## Adjustment of the biaxial strain in the (110) plane to reach a chosen density for ZrO2 (P4_2/nmc)

This workflow searches for the biaxial strain in the (110) plane that brings the density of ZrO2 (P4_2/nmc) to 5.72 g/cm³ (tolerance 0.03 g/cm³). Each run is a PBE calculation in CP2K. No intermediate settings are available, as runs are limited to -3, -1.5, 0, +1.5 and +3 %.

A first calculation at 0 % returns 5.87 g/cm³.

Because stretching a crystal usually lowers its density and the current value is too high, the workflow selects +1.5 % as the next setting. It returns 5.73 g/cm³. As this falls within the tolerance, the search is complete after two runs.